The goal was to identify which of 13 crystals of two elements has a density of 3.847 g/cm³ to within 0.200 g/cm³. For this purpose, the density was calculated with CHGNet 0.3.0 in the chgnet package, one candidate after another.

As a guide to the search, the table below lists the mean atomic mass of each candidate, which is already known.

| candidate | structure | mean atomic mass (u) |
|---|---|---|
| NiSi | P4/mmm | 43.4 |
| CaHg | CsCl type | 120.3 |
| Gd2O3 | C2/m | 72.5 |
| TiBe3 | R-3m | 18.7 |
| GePb | zinc blende | 139.9 |
| MoO2 | rutile | 42.6 |
| Si2Ge | P3m1 | 42.9 |
| NbAl5 | P6_322 | 38.0 |
| FeCo | CsCl type | 57.4 |
| Cd3Pd | Cu3Au type | 110.9 |
| Li2S | antifluorite | 15.3 |
| TiO2 | I4_1/amd | 26.6 |
| ErZn | CsCl type | 116.3 |

Among crystals of two elements, earlier results indicate that a higher mean atomic mass is mostly accompanied by a higher density. This relation was used to select the next candidate.

The first candidate, NiSi, gives a density of 6.467 g/cm³. As the value lies above the target, the search continued with Li2S, which has a lower mean atomic mass of 15.3 u and gives 1.647 g/cm³. A straight line through the last two results puts the target at a mean atomic mass of about 28.1 u. Of those left, TiO2 comes nearest (26.6 u), and it gives 3.773 g/cm³. The crystal thus meets the target of 3.847 g/cm³ within the tolerance and is the one the search was aimed at.